At which biaxial strain in the (001) plane does the Fermi velocity of MoGe2 (I4/mmm) reach 3.954 ×10⁵ m/s, within 0.008 ×10⁵ m/s? We answered this with calculations using revTPSS in VASP 6.6.1. We took structures that had already been relaxed with PBEsol. The available runs are restricted to -1, -0.5, 0, +0.5 and +1 %, and intermediate settings were not computed.

The first run, at −0.5 %, gives 4.067 ×10⁵ m/s.

Since the value is too high and one run cannot tell which way to go, we checked 0 % as well and found 4.026 ×10⁵ m/s.

From a straight line through the two latest points, the target should lie at about +0.88 %. The closest setting, +1 %, gives 3.951 ×10⁵ m/s.

With this the target of 3.954 ×10⁵ m/s is met within the tolerance, and the search is complete.